The aim of this series of runs is to find the pressure at which the volume per atom of Zr3TiO8 (I4/mmm) reaches 10.52 Å³, within 0.02 Å³. Each run is an r2SCAN calculation in the unnamed plane-wave code. Runs can be carried out at 0, 2, 4 and 6 GPa and at no other settings.

A first calculation at 0 GPa returns 10.55 Å³.

The result up to here was too high. Given that pressure lowers the volume per atom, the appropriate next setting was 2 GPa, and it gave 10.47 Å³.

No available setting gives a result within the tolerance of the target. The two neighbouring settings 0 GPa and 2 GPa bracket 10.52 Å³, and the closer of them, 0 GPa, gives 10.55 Å³. A straight line between their results would reach the target at about 0.8 GPa.